## Finding the right biaxial strain in the (0001) plane for a chosen in-plane stress in CaCuP (P6_3/mmc)

We look for the biaxial strain in the (0001) plane that gives CaCuP (P6_3/mmc) an in-plane stress of -1.536 GPa, within 0.300 GPa. Each run is a PBEsol calculation in VASP. Runs were possible at a fixed set of settings only. These were -1.5, -0.75, +0.75 and +1.5 %.

The search begins at +0.75 %, with a result of 1.616 GPa. The search tries -1.5 % next and gets -3.450 GPa. The reason for this choice is simple. The value was too high, and more stretching needs more tensile stress. A linear estimate from the last two results points to about -0.65 %. We run the closest setting, -0.75 %, and get -1.707 GPa. The target is reached, and the search ends after three runs.